At which biaxial strain in its plane does the mean nearest-neighbour distance of MoSe2 (single layer) come to 2.556 Å, within 0.002 Å? This is determined here with Stillinger-Weber calculations carried out in LAMMPS. Runs can be carried out only at 0, +1, +2 and +3 %, so the answer has to be found among these settings.

The search begins at 0 %, where the result is 2.529 Å. Stretching a crystal usually moves its atoms apart, as is known from physics. With the current value too low, this fixes the side on which the next setting lies, and +1 % was therefore run. Its result was 2.542 Å. Drawing a straight line through the last two runs places the target near +2.1 %. The closest setting that can be used is +2 %, and there the result is 2.556 Å. This result lies close enough to the target, so no further runs are needed.